# Finding the share of As replaced by P that gives AlAs (zinc blende) the wanted Debye temperature

At which share of As replaced by P does the Debye temperature of AlAs (zinc blende) reach 392.4 K, within 8.0 K? I ran PET-OMAD-S calculations in UPET 0.3.1 to find out. The runs are limited to the following settings: 0, 25, 50, 75 and 100 %.

Starting at 0 % gives 366.4 K. The value from the first run is too low, and that run used the end setting of the range. So the only settings worth trying are on the opposite side. With 50 % the result is 422.2 K.

The last two runs, joined by a straight line, hit the target at roughly 23 %. 25 % is the nearest setting I can use, and it gives 389.9 K. That meets the target of 392.4 K: 25 % gives 389.9 K, after three runs in total.